At which biaxial strain in the (001) plane does the density of ZrNi4As2 (P4_2/mnm) come to 8.583 g/cm³, within 0.020 g/cm³? We answer this with PET-MAD-S 1.6 calculations in UPET. Calculations are available only at -2, -1, 0, +1 and +2 %.

The first run, at +2 %, gives 8.442 g/cm³. The value so far is too low. Since stretching a crystal usually lowers its density, the next run used +1 %, which gave 8.517 g/cm³.

From the last two runs, a linear estimate puts the target at about +0.1 %. The closest available setting is 0 %, which gives 8.595 g/cm³. This value falls within the tolerance, and no further runs are needed.

In order of execution, the runs are as follows.

| strain (%) | density (g/cm³) |
|---|---|
| 2 | 8.442 |
| 1 | 8.517 |
| 0 | 8.595 |